This section looks for a formation energy of −1.53 eV/atom, within 0.06 eV/atom, among 11 crystals of space group C222. We compute the formation energy of each candidate separately, with SevenNet-0 in SevenNet 0.13.0. The following table lists the mean nearest-neighbour distance of the candidates. All values come from earlier calculations.

```
candidate      mean nearest-neighbour distance (Å)
Cr2MoGe6                                      2.55
Li4AuPd3Pb4                                   2.81
Fe5Ni3                                        2.49
K4AuPd3Pb4                                    3.03
CuAuSn8                                       2.83
Ge2SnO6                                       1.77
Ti2GeO6                                       1.78
Ga3InGe2S8                                    2.42
In6P5N                                        2.43
Na4AuPd3Pb4                                   2.93
Li2Ta3NbIn2N8                                 2.16
```

Among crystals of space group C222, earlier results link a larger mean nearest-neighbour distance to a higher formation energy in most cases. This guides the search.

We start with Ga3InGe2S8. The calculated formation energy is −0.31 eV/atom. The value exceeds the target. A smaller mean nearest-neighbour distance is called for. Ge2SnO6 has 1.77 Å and gives −1.51 eV/atom. Ge2SnO6 gives −1.51 eV/atom, which meets the target of −1.53 eV/atom.